# Picking one of the films that contain magnesium by its ionisation energy

Which of 12 films that contain magnesium has an ionisation energy of 5.408 eV, within 0.070 eV? We calculate the ionisation energy with PBE in Quantum ESPRESSO 7.5, one candidate at a time.

For each candidate, the band gap is already known from earlier calculations. The values are collected in the following table.

| candidate | crystal structure | film | band gap (eV) |
|---|---|---|---|
| Mg2TeS(010) | Cm | 4.3 Å | 3.0 |
| Mg2Zn2HgTe5(11-20) | R3m | 9.0 Å | 1.5 |
| Mg2Sn2As3P(11-20) | – | 9 Å, P at the surface | 0.6 |
| MgSn2O3(010) | P2_1/m | 4.0 Å | 2.0 |
| MgZn3SeS3(11-20) | R3m | 9.9 Å | 2.3 |
| MgCdTe2(11-20) | P3m1 | 7.0 Å | 2.1 |
| MgZrO3(11-20) | R3c | 8.0 Å | 3.7 |
| MgZnO2(11-20) | R3m | 4.9 Å | 2.0 |
| Mg3ZnO4(100) | I4/mmm | 4.3 Å | 2.3 |
| Mg2TiGeO6(0001) | – | 9 Å, Ge at the surface | 3.4 |
| MgZrN2(10-10) | R-3m | 3.7 Å | 0.5 |
| MgCd4Se5(11-20) | R3m | 6.5 Å | 1.6 |

For films that contain magnesium, earlier results point to a simple trend: the band gap and the ionisation energy tend to rise together, so a larger band gap mostly means a higher ionisation energy. That trend guides our choice.

The search opens with MgZrO3(11-20), whose calculated ionisation energy is 6.560 eV. Too high. The next candidate should have a smaller band gap, so we pick MgZn3SeS3(11-20), with 2.3 eV, and get 5.901 eV. From a straight line through the previous two results, the target should sit at a band gap near 1.3 eV. The best match left is Mg2Zn2HgTe5(11-20), whose band gap is 1.5 eV, and it gives 5.395 eV. That makes this crystal the one we wanted, and the search is done.